Using LDA in PySCF 2.15.1, we search for the strain along the line at right angles to a shortest lattice vector under uniaxial stress that gives InS (single layer) an ionisation energy of 6.606 eV, within 0.005 eV. The calculations used crystal structures that had been relaxed beforehand with PBEsol. At settings other than 0, +0.8, +1.6 and +3.2 %, no runs could be done.

At +1.6 %, the first calculation gives 6.655 eV.

Too high so far, and with only one run the direction is not known. A second run at +3.2 % gives 6.608 eV. This is within the tolerance, so the search ended after two runs.